For ZrSeS (single layer), we look for the biaxial strain in its plane that gives a film height of 3.026 Å, accepting a deviation of 0.006 Å. The runs are done with GPAW at the WC level. For this question, only the settings -1.6, -0.8, 0, +0.8 and +1.6 % are open to us in the runs.

We begin with +1.6 %, which yields 2.969 Å. Because the opening run was made at an extreme setting and already gave a value that is too low, the search can only move in one direction. We continue with 0 %, which yields 3.024 Å. This lies within the tolerance around the target of 3.026 Å, so the search ends after two runs.